Which of the crystals that contain tantalum has the wanted formation energy

A formation energy of -0.267 eV/atom, within 0.050 eV/atom, is sought among 9 crystals that contain tantalum. The formation energy of each candidate is obtained separately from a PBE calculation in CP2K.

Values of the volume per atom from earlier calculations are available for all candidates and are shown below.

| candidate | volume per atom (Å³) |
|---|---|
| TaW7 (C2/m) | 16.227 |
| HfTa2NbGa2Co6 (P3m1) | 13.503 |
| Ta2SiGe2PbC2 (P2) | 19.450 |
| HfTaNbC3 (I4mm) | 11.600 |
| Ti3TaSi3Ge (Pm) | 15.319 |
| TaCo6W (P4/mmm) | 11.762 |
| Ba2TaBiO6 (P4/mmm) | 16.483 |
| TaNb5N6 (C2/m) | 10.901 |
| Mg7Ta (Fm-3m) | 21.677 |

Earlier results for crystals that contain tantalum show that those with a larger volume per atom mostly have a higher formation energy, and this guides the choice of candidates.

The crystal HfTaNbC3 comes first, and its formation energy turns out to be -0.811 eV/atom. Since the result lies below the target, the next candidate should have a larger volume per atom. The crystal HfTa2NbGa2Co6, with 13.503 Å³, gives -0.273 eV/atom. The result lies within the allowed deviation from the target, and this crystal ends the search.